For TaNbW2O8 (Cmm2), runs with PBE in CP2K 2026.2 were used to locate the share of O replaced by S that gives a lattice parameter c of 5.73 Å ± 0.05 Å. The search is restricted to the computed settings, namely 0, 25, 62.5, 87.5 and 100 %.

At 87.5 %, the initial calculation yields 6.64 Å. The result lies above the target. To establish the direction, a second calculation is performed at 25 %, which yields 6.13 Å.

The previous step approached the target without reaching it. A run further on, at 0 %, yields 5.72 Å. The result is close enough to 5.73 Å, so no further runs are needed. The search took three runs. An interpolation between the runs places the exact value of 5.73 Å near 0.6 %.